This entry records a search for the biaxial strain in the (001) plane at which RbCaInP2 (P-4m2) attains an in-plane stress of −1.92 GPa to within 0.20 GPa, using PBEsol+D3(BJ) in GPAW. For this question the available runs cover -2.4, -1.2, +1.2 and +2.4 % only.

A first calculation at +1.2 % returns 0.82 GPa.

Given that more stretching needs more tensile stress, a result that is too high calls for a move toward −1.2 %. The run there gives −0.89 GPa.

A straight line through the last two runs reaches the target at about −2.6 %. The nearest available setting is −2.4 %, which gives −1.87 GPa.

The result lies within the allowed deviation from the target, so the search ends after three runs.